Finding the strain along [0001] under uniaxial stress that gives GaAs (wurtzite) the wanted minimum direct gap

At which strain along [0001] under uniaxial stress does the minimum direct gap of GaAs (wurtzite) reach 0.422 eV, within 0.010 eV? We answer this with calculations using PBEsol in GPAW. One practical point before we go on: calculations can be done only at -0.75, 0, +0.75 and +1.5 %.

We start at +1.5 % and get 0.245 eV. Here is what we know so far: the first run used the end of the range, and its value is too low. The remaining settings all lie on one side of it. Trying 0 % next, we get 0.387 eV.

Since the last step helped but fell short, the next run goes further, to -0.75 %. It gives 0.455 eV. No setting hits the target of 0.422 eV. It falls between the results for -0.75 % and 0 %, which sit next to each other, yet both miss by more than the tolerance. The nearest result comes from -0.75 %: 0.455 eV. Drawing a straight line between the two gives an estimate of about -0.39 %.